Finding a crystal with a given band gap among crystals that contain lutetium

Among 14 crystals that contain lutetium, we look for one whose band gap equals 3.766 eV to within 0.200 eV. The band gap is calculated with PBEsol in CP2K, one candidate after another. Earlier calculations provide the mean nearest-neighbour distance for each of the candidates, and we collect these values in the table that follows.

| candidate | structure | mean nearest-neighbour distance (Å) |
|---|---|---|
| LuYCl2F4 | I4/mmm | 2.2414 |
| LuIr | CsCl type | 2.8663 |
| Lu2AgGe2 | P4/mbm | 2.6979 |
| LuVO4 | I4_1/amd | 1.7985 |
| LuYMgOs | F-43m | 2.9966 |
| LuInCu2O4 | P-3m1 | 1.9257 |
| LuVO4 | I4_1/a | 1.8232 |
| LuRu | CsCl type | 2.8456 |
| LaLuO3 | P3m1 | 2.2708 |
| LuYNi2Sb2 | P-4m2 | 2.7081 |
| LuYCl6 | Fm-3m | 2.5640 |
| LuAl3 | Cu3Au type | 2.9437 |
| La5LuO9 | R3 | 2.3436 |
| LuNbO4 | P2/c | 1.9644 |

Since earlier results for crystals that contain lutetium mostly pair a larger mean nearest-neighbour distance with a smaller band gap, we can use the mean nearest-neighbour distance to steer the search among these candidates.

We start with LuAl3, whose band gap comes out as 0.000 eV.

To raise the result, a candidate with a smaller mean nearest-neighbour distance is selected: LuYCl2F4 (2.2414 Å), giving 5.379 eV.

By a linear estimate from the last two results, the target should lie at a mean nearest-neighbour distance of about 2.4520 Å. The candidate left that comes nearest is La5LuO9, with 2.3436 Å, and its result is 3.824 eV.

That falls within the tolerance, so the search ends here with this crystal after three runs.